## Finding a target minimum direct gap among crystals that contain germanium

Calculations with MGGAC in VASP are used to identify which of 8 crystals that contain germanium has a minimum direct gap of 2.8 eV, to within 0.1 eV. They are done one candidate at a time. Structural relaxation was carried out beforehand, with r2SCAN.

The candidates and their known mean atomic mass are as follows.

| candidate | mean atomic mass (u) |
|---|---|
| Ge3Te2Se (I4/mmm) | 92.01 |
| Mg2Ge (antifluorite) | 40.41 |
| ZnGeN2 (R-3m) | 41.51 |
| Si7Ge (P-4m2) | 33.65 |
| Ge3Se4O2 (P1) | 62.86 |
| Mg2GeSnO6 (R3) | 33.59 |
| Mg2GeSnSe6 (R3) | 71.38 |
| Ge3P4 (P-43m) | 48.83 |

Since earlier results for crystals that contain germanium show that a higher mean atomic mass mostly comes with a smaller minimum direct gap, the candidates are chosen with this in mind. The calculation for Mg2GeSnSe6, the first candidate, yields 1.2 eV. Since the value lies below the target, ZnGeN2 follows, with its lower mean atomic mass of 41.51 u. It yields 2.0 eV. Too low. We move to a lower mean atomic mass and take Mg2GeSnO6, whose mean atomic mass is 33.59 u. The result is 4.6 eV. A straight line through the last two results puts the target at a mean atomic mass of about 39.07 u. Of the remaining candidates, Mg2Ge comes nearest (40.41 u), and it gives 2.8 eV. With this value the target of 2.8 eV is met within the tolerance, and this crystal is taken as the one sought.